Locating the biaxial strain in the (010) plane at which ReMo3S8 (Imm2) attains a prescribed density

For ReMo3S8 (Imm2), the aim is to find the biaxial strain in the (010) plane at which the density comes to 5.77 g/cm³ within 0.02 g/cm³. Calculations with r2SCAN+D3(BJ), carried out in VASP 6.6.1, settle the matter. The search is confined to the settings -2, -1, 0, +1 and +2 %, since these are the only ones at which a run can be made.

Starting at 0 %, one obtains 5.67 g/cm³. It is known that stretching a crystal usually lowers its density. With the current value too low, this fixes the side on which the search must continue, and the run with −1 % returned 5.76 g/cm³. That is close enough to 5.77 g/cm³, so no further run is needed.